We looked for a crystal with a formation energy of -1.55 eV/atom, give or take 0.10 eV/atom, among 10 crystals of space group R-3c. Candidates were calculated one by one with r2SCAN in GPAW 26.7.0. From earlier calculations, the candidates have the following values of volume per atom:

```
candidate  volume per atom (Å³)
CdCO3                    11.485
ZnSe3C                   20.447
Cu5W                     12.441
CdCS3                    20.135
AlBiO3                   10.824
V2O3                     10.123
MgCO3                     9.303
Cu5Mo                    12.421
AgNO3                    13.107
ZnGeO3                   11.068
```

Since earlier results for crystals of space group R-3c show a larger volume per atom mostly going with a higher formation energy, the search follows that pattern when choosing candidates.

First up is Cu5Mo. Its formation energy comes out at 0.31 eV/atom. Since that is too high, we pick MgCO3, whose volume per atom is smaller at 9.303 Å³. Its result is -2.22 eV/atom. Drawing a straight line through the last two points, the target should sit near a volume per atom of 10.129 Å³. V2O3 is nearest among those left, with 10.123 Å³, and comes out at -2.60 eV/atom. That went the wrong way: V2O3 is further from the target, which shows that the volume per atom doesn't decide everything. We carry on. Since that is too low, we pick CdCO3, whose volume per atom is larger at 11.485 Å³. Its result is -1.51 eV/atom. That fits, so the search stops with this crystal.